## Finding a crystal with a chosen band gap among films that contain silver

Candidates are calculated one after another until one has a band gap of 1.436 eV, within 0.060 eV. The pool holds 8 films that contain silver. The method is r2SCAN in the unnamed code.

Earlier calculations provide the mean nearest-neighbour distance for all candidates. The table gives them.

| candidate | crystal structure | film | mean nearest-neighbour distance (Å) |
|---|---|---|---|
| Ag8Au(110) | I4/mmm | 18.2 Å | 2.884 |
| Ag2SiSe3(010) | Cmc2_1 | 10.8 Å | 2.360 |
| NiAg2Sn(100) | Pmn2_1 | 9.1 Å | 2.696 |
| BaMgAgGe2(100) | I-4m2 | 9.0 Å | 2.763 |
| Ca3Ag3SbAs2(10-10) | P-62m | 6.2 Å | 2.753 |
| Na2In3AgS6(010) | C2/m | 17.0 Å | 2.586 |
| BaTiAg2S4(010) | I222 | 10.5 Å | 2.434 |
| InAgSe2(110) | I-42d | 13.1 Å | 2.583 |

For films that contain silver, the mean nearest-neighbour distance and the band gap tend to move in opposite directions. A larger mean nearest-neighbour distance usually means a smaller band gap. The search uses this pattern.

1. The calculation for NiAg2Sn(100) comes first. Its band gap is 0.000 eV.
2. The target is higher. Hence BaTiAg2S4(010) is tried, whose mean nearest-neighbour distance is smaller at 2.434 Å. Its value is 1.046 eV.
3. The value is too low. The search moves to a smaller mean nearest-neighbour distance. For Ag2SiSe3(010), with 2.360 Å, the result is 1.441 eV.

This crystal is the one that was looked for.